Which of 10 crystals that contain phosphorus has a minimum direct gap of 0.98 eV, within 0.10 eV? We calculated the minimum direct gap for one candidate at a time with r2SCAN+D3(BJ)-ATM in the unnamed plane-wave code.

The candidates with their known mean atomic mass:

| candidate | mean atomic mass (u) |
|---|---|
| ZnSnAsP (R3m) | 72.5 |
| GaIn3Sb2AsP (Pm) | 95.4 |
| RuPSe (P2_1/c) | 70.3 |
| AlP (wurtzite) | 29.0 |
| Ga3Sb2P (I-4m2) | 80.6 |
| BaSnP2O8 (C2/m) | 37.2 |
| Ga3Sb2P (Imm2) | 80.6 |
| Ga3As2P (Imm2) | 65.0 |
| Ga3InAsP3 (Amm2) | 61.5 |
| KBa4P3O (I4/mcm) | 77.5 |

Among earlier results for crystals that contain phosphorus, those with a higher mean atomic mass mostly have a smaller minimum direct gap, which guides the choice here.

1. The first candidate is ZnSnAsP, with a minimum direct gap of 0.28 eV.
2. Below the target, hence a lower mean atomic mass: Ga3InAsP3, with 61.5 u, gives 1.38 eV.
3. A linear estimate from the last two points suggests a mean atomic mass near 65.5 u. The closest remaining candidate is Ga3As2P, at 65.0 u, giving 1.47 eV.
4. The rule of thumb fails for Ga3As2P, whose result moved away from the target. Clearly the mean atomic mass is not the whole story, and the search continues. To come down, we choose RuPSe, whose mean atomic mass is higher, at 70.3 u. Its result is 0.98 eV.

This crystal matches the target of 0.98 eV, and the search stops.